Here we search for the share of Ge replaced by Si that brings the transverse speed of sound of TiCo6Ge6 (P6/mmm) to 4.60 km/s within 0.04 km/s, using PET-OMat-S in UPET. Only 33.3, 50, 83.3 and 100 % can be chosen as settings for a run.

We start at 83.3 % and obtain 4.38 km/s. The value is below the target, but one run does not show the direction. So we try 100 %, which gives 4.58 km/s. That is within the tolerance, and the search ends here.